## Which pressure brings the maximum zone-centre phonon frequency without LO shift of NaLiNb2O6 (R3) to a set value?

We look for the pressure that brings the maximum zone-centre phonon frequency without LO shift of NaLiNb2O6 (R3) to 923 cm⁻¹, with a tolerance of 1 cm⁻¹. Each run uses PBEsol in Quantum ESPRESSO. For this task, you pick your runs from 0, 2, 4 and 8 GPa and from nothing else.

You start at 2 GPa and obtain 901 cm⁻¹.

This lies too low. To learn which way the value moves, a second run at 8 GPa follows, giving 923 cm⁻¹. With this result the search is complete.